Here is how I searched 14 crystals that contain palladium for a Young's modulus of 57 GPa, within 4 GPa. The runs used optB88-vdW in CP2K, one candidate at a time. Earlier calculations give the volume per atom for each candidate:

```
candidate              volume per atom (Å³)
PdTe (NiAs type)                     22.893
ScPd3 (Cu3Au type)                   16.047
PdGe (NiAs type)                     17.782
Zr2Pd (I4/mmm)                       20.286
PdGe (Pnma)                          17.129
HfPdSn (half-Heusler)                21.707
Hf2Pd (I4/mmm)                       19.474
PdTe (rock salt)                     22.771
PdP2 (Pa-3)                          16.297
LuPd2Sn (Heusler)                    19.231
TiPdSn (half-Heusler)                20.273
ZrPdSn (half-Heusler)                22.119
PdTe (zinc blende)                   28.621
TiPdGe (half-Heusler)                17.818
```

I chose by volume per atom. In earlier results for crystals that contain palladium, crystals with a larger volume per atom mostly have a lower Young's modulus.

PdTe (zinc blende) came first, with a result of 4 GPa. That falls short. A crystal with a smaller volume per atom should help, so I ran PdTe (rock salt), whose volume per atom is 22.771 Å³. It gave 67 GPa. Drawing a straight line through the last two points gives a volume per atom of roughly 23.700 Å³. PdTe (NiAs type), at 22.893 Å³, is the nearest one left. It gave 57 GPa. This one fits, so I stopped here.